For RbAlO2 (Fd-3m), we look for the biaxial strain in the (001) plane that gives a minimum direct gap of 5.071 eV, accepting a deviation of 0.008 eV. The runs are done with GPAW at the HSE06@PBE level. The crystal structures had been relaxed with PBEsol before these calculations. Each run must use one of the settings 0, +0.8, +1.6 and +2.4 %. Other settings are not available.

Run 1 is made at 0 %. Result: 5.119 eV. Because the opening run was made at an extreme setting and already gave a value that is too high, the search can only move in one direction. We continue with +1.6 %, which yields 5.015 eV. A straight line through the last two runs reaches the target at about +0.74 %. The nearest available setting is +0.8 %, which gives 5.069 eV. This lies within the tolerance around the target of 5.071 eV, so the search ends after three runs.